Finding the biaxial strain in the (001) plane that gives TaCuS3 (Pnma) a chosen volume per atom

I tried to determine the biaxial strain in the (001) plane at which TaCuS3 (Pnma) reaches a volume per atom of 19.49 Å³, allowing a deviation of 0.04 Å³. All runs were done with PBEsol in SIESTA 5.4.2. Only -2, -1, 0, +1 and +2 % could be used as settings in my runs.

The first calculation was at −2 %, and the result was 18.71 Å³. Because stretching a crystal usually gives it more volume, and my value was too low, I tried −1 % next and obtained 18.89 Å³.

The straight line through the two most recent points meets the target at about +2.3 %, so I chose +2 % as the nearest possible setting. This gave 19.51 Å³. The result is within the tolerance, which ended the search after three runs.

All of the runs from this section are summarised below in the order they were made.

```json
[
  {"strain (%)": -2, "volume per atom (Å³)": 18.71},
  {"strain (%)": -1, "volume per atom (Å³)": 18.89},
  {"strain (%)": 2, "volume per atom (Å³)": 19.51}
]
```